**Finding the strain along [111] under uniaxial stress that gives Rb2PdI6 (Fm-3m) its wanted density**

For Rb2PdI6 (Fm-3m), we search for the strain along [111] under uniaxial stress that yields a density of 5.15 g/cm³ within 0.01 g/cm³, running PBEsol calculations in the unnamed plane-wave code. Runs are available at -1.5, 0, +1.5 and +3 % and at no other settings.

We begin at +3 % and obtain 5.04 g/cm³. The search now has a value that is too low. Because stretching a crystal usually lowers its density, it turns to 0 %, and this run produces 5.12 g/cm³. A straight line through the last two runs reaches the target at about -1.1 %. The nearest available setting is -1.5 %, and it gives 5.16 g/cm³. This is within the tolerance of the target value, so the search ends.